**Tuning of B2PN (P-4m2) toward a target density by means of the biaxial strain in the (001) plane**

The question addressed here is which biaxial strain in the (001) plane yields a density of 3.049 g/cm³ for B2PN (P-4m2), within 0.005 g/cm³. It is answered by GFN1-xTB calculations in tblite. Only the settings 0, +0.8, +1.6 and +2.4 % could be sampled in the runs.

The initial run is performed at 0 % and gives 3.118 g/cm³. It is known that stretching a crystal usually lowers its density. With the value so far too high, +1.6 % was therefore calculated next, giving 3.050 g/cm³. This is within the tolerance of the target, 3.049 g/cm³, and the search was ended after two runs.